Using VASP 6.6.1 with PBE, we calculate the volume per atom of 9 crystals of space group Im-3m that contain copper one at a time, until one reaches 18.57 Å³ within 0.50 Å³. The candidates and their known mean atomic masses are as follows.

| candidate | mean atomic mass (u) |
|---|---|
| CuGe6 | 71 |
| CuH3 | 17 |
| In3Cu | 102 |
| Cu4Mo | 70 |
| Cu3O | 52 |
| Cu4W | 88 |
| Ta4Cu | 157 |
| Al4Cu | 34 |
| Zn3Cu | 65 |

Among crystals of space group Im-3m that contain copper, a higher mean atomic mass has mostly gone with a larger volume per atom in earlier results, and the search uses this as a guide.

A first run on CuH3 yields 6.01 Å³.

With the result too low, we turn to In3Cu, which has a higher mean atomic mass (102 u). Result: 25.33 Å³.

A straight line through the last two results puts the target at a mean atomic mass of about 72 u. Of the candidates left, CuGe6 comes nearest with 71 u, and it gives 25.45 Å³.

The rule of thumb fails for CuGe6, whose result moved away from the target. Mean atomic mass is not everything, so we keep going. With the result too high, we turn to Al4Cu, which has a lower mean atomic mass (34 u). Result: 18.45 Å³.

This crystal is the one sought, so the search ends after four runs.